# Which biaxial strain in the (100) plane gives CoNi2Cu6Pt3 (Pmm2) the wanted density

Here I determine the biaxial strain in the (100) plane at which CoNi2Cu6Pt3 (Pmm2) reaches a density of 13.181 g/cm³, within 0.030 g/cm³, by calculation with EAM in LAMMPS. I can only carry out calculations at -2.4, -1.2, 0, +1.2 and +2.4 % and at no other setting.

The first run, at +1.2 %, gives 13.344 g/cm³. With the value too high, I use the fact that stretching a crystal usually lowers its density and pick +2.4 % next. This gives 13.164 g/cm³.

This satisfies the tolerance, so no further run is needed. Interpolating between the runs, I would expect exactly 13.181 g/cm³ at about +2.29 %.